### Screening crystals that contain indium for a target Young's modulus

Which of 13 crystals that contain indium has a Young's modulus of 87.32 GPa, within 10.00 GPa? We calculate the Young's modulus for one candidate at a time with PBEsol in VASP.

For each candidate, earlier calculations supply the mean nearest-neighbour distance, shown in the table that follows.

| candidate | mean nearest-neighbour distance (Å) |
|---|---|
| Sc2AlInN4 (Pmmm) | 2.15 |
| Al3In2As4P (Imm2) | 2.48 |
| NaInO (P4/mmm) | 2.27 |
| Ga2InN3 (Immm) | 2.11 |
| Y3ScIn2N6 (Pmmm) | 2.35 |
| Na3ScIn2S6 (C2/m) | 2.67 |
| ZnIn2Se4 (P-42m) | 2.50 |
| GaInN2 (Pmc2_1) | 2.00 |
| InTlAg2S4 (I-4) | 2.50 |
| Al2In2BiAs3 (Amm2) | 2.56 |
| Al2Ga3InP6 (P-4m2) | 2.38 |
| LuGaIn2O6 (P-6m2) | 2.07 |
| AlInTe2 (I4/mcm) | 2.82 |

Earlier results for crystals that contain indium show that those with a larger mean nearest-neighbour distance mostly have a lower Young's modulus. This guides the choice of the next candidate. We start with Al2Ga3InP6, which gives 116.34 GPa. To bring the result down toward the target, we choose a larger mean nearest-neighbour distance: Al3In2As4P with 2.48 Å, giving 88.77 GPa. That identifies the crystal in question, which ends the search after two runs.